We search for the biaxial strain in the (001) plane at which the in-plane stress of BaSrTi2O6 (Fm-3m) reaches -2.70 GPa within 0.60 GPa, computing each run with rigid-ion Morse in LAMMPS 22 Jul 2025. We restrict the calculations to the settings -2.4, -1.2, +1.2 and +2.4 %, since the setup admits no others.

Starting at +1.2 %, we find 2.61 GPa. The current value is too high. Since more stretching needs more tensile stress, the search moves to -1.2 %, which gives -2.92 GPa. The value falls within the tolerance. We stop the search.